## Picking one of the crystals of space group Pmm2 by its mean nearest-neighbour distance

We have 8 crystals of space group Pmm2. We want one with a mean nearest-neighbour distance of 2.2438 Å, give or take 0.0200 Å. Each candidate is calculated separately with PBE+D3(BJ) in VASP. Each candidate has a known mean atomic mass. The following table lists them.

```
candidate,mean atomic mass (u)
Ta3NbS8,74.35
Cu3AsP,59.31
Hf2BrN2Cl,83.39
HfTiN2Cl2,54.21
Cd2Hg2I5Cl3,113.90
CdHg3I8,144.12
NbW3S8,75.08
Ti2ReMoS8,52.86
```

Earlier results for crystals of space group Pmm2 show a trend. Those with a higher mean atomic mass mostly have a larger mean nearest-neighbour distance. We use this to guide our choice. The search starts at Cd2Hg2I5Cl3. There the mean nearest-neighbour distance is 2.7018 Å. The value lies above the target. The next candidate should have a lower mean atomic mass. HfTiN2Cl2 has 54.21 u, and it gives 2.2011 Å. A linear estimate from the last two results places the target near a mean atomic mass of 59.30 u. The closest remaining candidate is Cu3AsP, at 59.31 u, giving 2.2969 Å. After three runs, the search has not found the crystal it was looking for. The search rule and the results so far both point to a mean atomic mass between 54.21 u and 59.31 u. We checked the remaining candidates against this range. None of them falls inside it. For comparison, the closest result was 2.2011 Å, for HfTiN2Cl2.